Goal: find the biaxial strain in the (001) plane at which Ta2Pt2Se7S (Pm) has a volume per atom of 20.691 Å³, within 0.030 Å³. We use PBE+D3(BJ) calculations in VASP 6.6.1. The data set covers 0, +0.75, +1.5 and +2.25 % and no other settings.

Run 1 is at +0.75 %. The result is 20.756 Å³.

The current value is too high. The next setting is 0 %, because stretching a crystal usually gives it more volume. The result is 20.611 Å³.

The search ends without a match. The target, 20.691 Å³, falls between the results for 0 % and +0.75 %. These are neighbouring settings, but neither is close enough. +0.75 % comes closest, at 20.756 Å³. Linear interpolation puts the target near +0.41 %.